This entry searches for the strain along [010] under uniaxial stress at which La3Sc (Imm2) has a uniaxial stress of −0.67 GPa, within 0.10 GPa. All runs use BLYP in SIESTA 5.4.2. Runs are available only at -2.4, -1.2, +1.2 and +2.4 %.

First run: +2.4 %, giving 1.05 GPa. The value is too high, and more stretching needs more tensile stress. So +1.2 % comes next. It gives 0.48 GPa.

A straight line through the two latest runs meets the target at about −1.2 %. At −1.2 %, the nearest setting, the run gives −0.60 GPa. This is within the tolerance. The search ends.